### Finding the biaxial strain in the (0001) plane at which LuGaO3 (P3m1) reaches a target electronic permittivity

We seek the biaxial strain in the (0001) plane at which the electronic permittivity of LuGaO3 (P3m1) reaches 4.58 within 0.03, using calculations with PBEsol in VASP 6.6.1. Calculations are available only at -3.6, -2.4, -1.2 and 0 %.

We start at 0 %, which gives 4.64. With the first run at an end of the range and its value too high, the remaining candidates all lie on one side. -2.4 % comes next and yields 4.38.

Between -2.4 % and 0 % the result must pass the target, so we run at -1.2 % in between, obtaining 4.51. The target of 4.58 falls between the results for -1.2 % and 0 %, two adjacent settings, and no available setting reaches it within tolerance. The closest run is 0 %, giving 4.64. Straight-line interpolation puts the target at roughly -0.6 %.